**Screening crystals that contain vanadium for a target density**

Task: find which of 11 crystals that contain vanadium has a density of 6.222 g/cm³, within 0.100 g/cm³. The density is calculated for one candidate at a time with RPBE in the unnamed plane-wave code. The following table gives the mean atomic mass of every candidate, known in advance.

| candidate | structure | mean atomic mass (u) |
|---|---|---|
| VMnZn | Ama2 | 57 |
| NbV2BC2 | P3m1 | 38 |
| NbV2B3 | P-3m1 | 38 |
| VCo2Si | Heusler | 49 |
| NbV2B2C | P-3m1 | 38 |
| VBC2 | P6_3mc | 21 |
| ZrV2 | cubic Laves | 64 |
| TaV2 | cubic Laves | 94 |
| NbV2C3 | P-3m1 | 38 |
| HfV2 | cubic Laves | 93 |
| V2CN | R-3m | 32 |

Among crystals that contain vanadium, earlier results show that a higher mean atomic mass mostly goes with a higher density. This guides the choice of candidates.

The search starts with TaV2, whose density comes out as 10.150 g/cm³. The result lies above the target, so the search moves to a lower mean atomic mass. NbV2BC2, at 38 u, gives 6.211 g/cm³. The crystal therefore meets the target 6.222 g/cm³, which completes the search.